# Adjusting the biaxial strain in the (0001) plane to reach a target density in MgWN2 (P6_3/mmc)

A value of the biaxial strain in the (0001) plane is looked for at which the density of MgWN2 (P6_3/mmc) lies within 0.03 g/cm³ of 10.06 g/cm³. The calculations are done in VASP 6.6.1 with HSE06. Runs are restricted to a fixed set of settings, namely -1, 0, +1 and +2 %.

First, the calculation is run at +2 %, giving 9.88 g/cm³.

A value that is too low has been obtained. As stretching a crystal usually lowers its density, the next run is made at +1 %. This run yields 10.05 g/cm³. The result is close enough to the target, 10.06 g/cm³, and no further runs are needed. In total, two runs were made.